Screening crystals that contain gallium for a specified minimum direct gap

The question in this section is which of 8 crystals that contain gallium has a minimum direct gap of 0.90 eV, to within 0.10 eV. The minimum direct gap was calculated one candidate at a time with r2SCAN in VASP. The formation energy of each candidate is already known from earlier calculations and is listed in the table below.

```
candidate	structure	formation energy (eV/atom)
GaSnF5	Immm	-2.6253
GaAs	wurtzite	-0.4472
Al2GaInN4	Cm	-0.9730
YSc2GaN4	Cmmm	-1.5737
Al3GaFe2	C2	-0.1414
Li3AlGa2Se3S3	Cm	-1.0584
AlGaIn6N8	P3m1	-0.3680
Sc3Al4GaN8	Cm	-1.5637
```

Among crystals that contain gallium, previous results show that the minimum direct gap is mostly smaller where the formation energy is higher, so the choice was guided by the formation energy. The calculation for Al2GaInN4, the first candidate, gives 2.35 eV. The value is above the target, so the next candidate has a higher formation energy. This is Al3GaFe2 (−0.1414 eV/atom), which gives 0.71 eV. The last two results give a linear estimate of about −0.2377 eV/atom for the formation energy. Among those left, AlGaIn6N8 comes nearest at −0.3680 eV/atom, and its result is 0.68 eV. AlGaIn6N8 gives a result further from the target, which goes against the rule of thumb and shows that the formation energy is not all that counts. The search continues below. Since the result is too low, I moved to GaAs, whose formation energy is lower at −0.4472 eV/atom, and this gives 0.94 eV. Since this is within the tolerance, the search ended here with the crystal that was being looked for, having needed four runs.